Screening crystals of space group Fm-3m by minimum direct gap

I looked for one of 10 crystals of space group Fm-3m with a minimum direct gap of 1.12 eV within 0.20 eV, calculating the candidates one by one with HSE06 in VASP 6.6.1. For the geometries, I used structures that had been relaxed with PBE beforehand. Here are the candidates with their mean atomic mass, which we already know:

| candidate | mean atomic mass (u) |
|---|---|
| K2NiF6 | 27.9 |
| Cs2ScInF6 | 54.0 |
| Rb2KGaF6 | 39.4 |
| CsTlCl3 | 88.7 |
| Na2NiF6 | 24.3 |
| Ba2ZnMoO6 | 53.2 |
| Rb2NiF6 | 38.2 |
| Cs2NiF6 | 48.7 |
| Na2YAuCl6 | 54.5 |
| ScTaPb2S6 | 83.3 |

Past results for crystals of space group Fm-3m show the mean atomic mass and minimum direct gap moving in opposite directions for the most part, with a higher mean atomic mass generally meaning a smaller minimum direct gap. That shaped the order of the search.

For Cs2NiF6, the first candidate, the minimum direct gap came out as 4.32 eV. Too high, so I moved to a crystal with a higher mean atomic mass, namely ScTaPb2S6 (83.3 u), which gave 0.81 eV. With the result too low, I turned to Na2YAuCl6, which has a lower mean atomic mass (54.5 u), and obtained 3.77 eV. I've come to the end of the search without finding a match. Going by the results so far and the rule we've been searching by, the crystal we want should have a mean atomic mass between 54.5 u and 83.3 u, but none of the candidates I haven't yet tried falls in that range. Over three runs in all, the nearest I got was ScTaPb2S6, at 0.81 eV.